# Matching a target density within a set of crystals that contain zinc

This search asks which of 13 crystals that contain zinc reaches a density of 3.18 g/cm³, within 0.10 g/cm³. The density is computed for a single candidate at each step, with PBE in VASP.

The table below gives the known mean atomic mass of each candidate.

```
candidate	structure	mean atomic mass (u)
ZnCdHgSe3	Cm	102.5
Mg4ZnHg3Te6Se2	Cm	105.5
Zn3Al2GaIn3O12	Cm	40.8
ZnPb3Se2S2	I4/mmm	113.6
Mn6ZnHgCN	P4mm	62.2
ZnSnN2	Pna2_1	53.0
ZnSiO3	C2/m	28.3
ZnSiN2	Pna2_1	30.4
MgHfZnSiO6	R3	39.2
Mn4ZnO8	C2/m	31.8
MgZnB4C4	P2/m	18.1
ZnCd3Se2S2	Pmm2	78.1
Zn3CdTeSe2S	Cmm2	78.3
```

We let earlier results for crystals that contain zinc guide the choice. In those, the ones with a higher mean atomic mass mostly have a higher density.

The first candidate is Zn3CdTeSe2S, with a density of 5.08 g/cm³. Since the result is above the target, we pick a crystal with a lower mean atomic mass, namely Mn4ZnO8 (31.8 u). It gives 4.64 g/cm³. Too high. We move to MgZnB4C4, whose mean atomic mass is lower at 18.1 u, and get 3.20 g/cm³. That matches the target of 3.18 g/cm³, so this is the crystal we were looking for, found after three runs.